**Search over share of Ge replaced by Sn for a target lattice parameter b in SiGe3S8 (C2)**

Our aim was to locate the share of Ge replaced by Sn at which SiGe3S8 (C2) has a lattice parameter b of 8.7039 Å, allowing a deviation of 0.0200 Å, and we did this through a series of PBE calculations in GPAW 26.7.0. The calculations could only be carried out at 0, 33.3, 66.7 and 100 %, so the answer has to be read from these settings.

The first run, at 0 %, gave 8.3925 Å. Since the first result was too low and had come from a setting at the edge of the range, every remaining candidate lay on a single side of it. The search moved to 33.3 %, and this run gave 8.5035 Å. A straight line through the last two runs reaches the target at about 93 %. The nearest available setting is 100 %, and the run there gave 8.7120 Å. The result matches the target of 8.7039 Å within the tolerance, and with three runs made the search was finished.